The question was which of 12 crystals that contain sulfur comes to a volume per atom of 16.46 Å³, within 0.70 Å³. I calculated the volume per atom one candidate at a time with PBE in VASP.

The mean atomic mass, which did not need calculating, is given for each candidate in the table below.

| candidate | structure | mean atomic mass (u) |
|---|---|---|
| NbInS4 | F-43m | 55.99 |
| BeTeS4 | I4/mmm | 44.14 |
| MgPtS3 | Pmm2 | 63.11 |
| In2Te2S | P4/mmm | 103.38 |
| BaSr2S3 | P-62m | 68.12 |
| Ga2SiS | I4/mmm | 49.90 |
| BeS | I4cm | 20.54 |
| Be3CdS2 | C2/m | 33.93 |
| Be3S5 | P6/mmm | 23.42 |
| GaBi2Sb3S | R3m | 126.43 |
| ZnS | zinc blende | 48.72 |
| Zr3S2 | I4/mmm | 67.56 |

For crystals that contain sulfur, earlier results show the mean atomic mass and volume per atom mostly rise together: where the mean atomic mass is higher, the volume per atom is mostly larger as well. That guided the choice.

To begin with I took Be3S5, which gave 20.56 Å³.

Being too high, the result pointed to a crystal with a lower mean atomic mass. That was BeS, at 20.54 u, with a result of 16.17 Å³.

This is therefore the crystal the search was meant to find, reached after two runs.